**Tuning the mean nearest-neighbour distance of SiGePbC (P3m1) by biaxial strain in the (0001) plane**

For SiGePbC (P3m1), which biaxial strain in the (0001) plane gives a mean nearest-neighbour distance of 2.189 Å within 0.001 Å? Calculations with PBEsol in GPAW decide. Runs can be made only at -3.6, -2.4, -1.2 and 0 %.

First run, at 0 %: 2.218 Å. It is known that stretching a crystal usually moves its atoms apart. With the value too high, the search moves to -1.2 %, which gives 2.208 Å. The last two runs, joined by a straight line, put the target near -3.5 %. Run at -3.6 %, the closest available: 2.188 Å. The target is 2.189 Å, and this result is within the tolerance. Total: three runs.